# Band gap across crystals of three elements: looking for a match to the target

This entry follows a search among 12 crystals of three elements for a band gap of 2.20 eV, to within 0.20 eV. Each candidate was calculated in turn with HSE06 in VASP. The geometries used here come from an earlier relaxation with PBEsol, not with the method that produced the tabulated values. The candidates are listed below together with their mean atomic mass, which was already available.

| candidate | mean atomic mass (u) |
|---|---|
| CrCdO4 (I4_1/amd) | 38.07 |
| Cu2GeSe3 (Cm) | 72.77 |
| Ti3SiO8 (Cmmm) | 24.97 |
| TiSiO4 (P321) | 23.32 |
| Cs2ZrCl6 (Fm-3m) | 63.30 |
| Si3Ge4Sn (P-43m) | 61.69 |
| LuAl3N4 (P3m1) | 38.99 |
| LiSbTe2 (R-3m) | 95.97 |
| SiGeO4 (F-43m) | 27.45 |
| Gd2SeO2 (P-3m1) | 85.09 |
| MgAgAs (half-Heusler) | 69.03 |
| InAuO (P-42m) | 109.26 |

The choice is guided by earlier results for crystals of three elements. In these, crystals with a higher mean atomic mass mostly have a smaller band gap. The first candidate is TiSiO4, whose band gap comes out at 5.33 eV. Too high, so we looked for a higher mean atomic mass. The choice is Cs2ZrCl6, whose mean atomic mass is 63.30 u, and the result is 5.07 eV. Since the value is too high, the next candidate should have a higher mean atomic mass. That is LiSbTe2, at 95.97 u, and it yields 1.02 eV. Drawing a straight line through the two most recent results gives a mean atomic mass of roughly 86.45 u. Among those left, Gd2SeO2 (85.09 u) is nearest, and its result is 3.17 eV. No match found. The guiding rule and the data gathered point to a mean atomic mass from 85.09 u to 95.97 u, and none of the remaining candidates has one in that interval. Closest so far: Gd2SeO2, with 3.17 eV.